Here we search for a Young's modulus of 13.9 GPa, within 3.0 GPa, among 12 crystals of space group P3m1. Candidates are calculated one at a time with optB88-vdW in CP2K. The table below lists the mean nearest-neighbour distance for each candidate, taken from earlier calculations.

| candidate | mean nearest-neighbour distance (Å) |
|---|---|
| SnSeS | 2.70 |
| WMoSe2S2 | 2.47 |
| SnIBr | 3.13 |
| AlGaInSb3 | 2.73 |
| BaIBr | 3.32 |
| NbWSe2S2 | 2.50 |
| WSnSe2S2 | 2.58 |
| AlInSbAs | 2.59 |
| ZnSiN2 | 1.79 |
| SiSeS | 2.41 |
| Ge3I5Br | 3.03 |
| Ti3Se5S | 2.54 |

To choose the next candidate, we use a trend seen in earlier results for crystals of space group P3m1: those with a larger mean nearest-neighbour distance mostly have a lower Young's modulus. Our first run is for SnSeS, which gives 48.4 GPa. Since we are above the target, we move to a larger mean nearest-neighbour distance and try Ge3I5Br, with a mean nearest-neighbour distance of 3.03 Å. This gives 22.2 GPa. From a linear estimate based on the last two runs, the target should lie at a mean nearest-neighbour distance near 3.13 Å. The closest candidate left is SnIBr, with 3.13 Å. Its result is 19.2 GPa. A straight line through the last two results puts the target at a mean nearest-neighbour distance of about 3.31 Å. Of the remaining candidates, BaIBr (3.32 Å) comes nearest, and it gives 14.0 GPa. This is within the tolerance, so this crystal is the one we were looking for.